### Biaxial strain in the (0001) plane needed for a chosen density in Nb2Mo2Se7S (P3m1)

Question: at which biaxial strain in the (0001) plane does the density of Nb2Mo2Se7S (P3m1) come to 6.68 g/cm³, within 0.01 g/cm³? I answer it with PBE+D3(BJ) calculations in VASP. The available settings are -1, -0.5, 0, +0.5 and +1 %, and nothing in between.

I begin with 0 % and get 6.62 g/cm³.

The value so far is too low. Since stretching a crystal usually lowers its density, I moved to −0.5 %, which gave 6.68 g/cm³. This is close enough to 6.68 g/cm³. The search ends after two runs.